Using PET-OMAD-S in UPET 0.3.1, we look for a crystal with a linear thermal expansion coefficient at 300 K of 5.7 ×10⁻⁶/K, within 0.1 ×10⁻⁶/K, among 9 crystals of space group I-42d that contain arsenic. The candidates are calculated one by one. The following table shows the formation energy for all candidates, known from earlier calculations.

```
candidate  formation energy (eV/atom)
In2AsP                          -0.20
GaAlAs2                         -0.37
Al2AsP                          -0.50
ZnGeAs2                         -0.13
MgSnAs2                         -0.27
Ga2AsP                          -0.36
ZnSnAs2                         -0.15
CdSnAs2                         -0.09
CdSiAs2                         -0.10
```

To choose the next candidate, we use a trend seen in earlier results for crystals of space group I-42d that contain arsenic: those with a higher formation energy mostly have a larger linear thermal expansion coefficient at 300 K.

First we calculate GaAlAs2 and obtain 4.4 ×10⁻⁶/K. We need a higher result, which points to a higher formation energy. MgSnAs2, with -0.27 eV/atom, gives 3.2 ×10⁻⁶/K. This goes against the rule of thumb: MgSnAs2 takes us further from the target. Clearly the formation energy is not the only factor, and the search goes on. We need a higher result, which points to a higher formation energy. CdSnAs2, with -0.09 eV/atom, gives 5.7 ×10⁻⁶/K. We are within the tolerance now, so the search stops here with this crystal after three runs.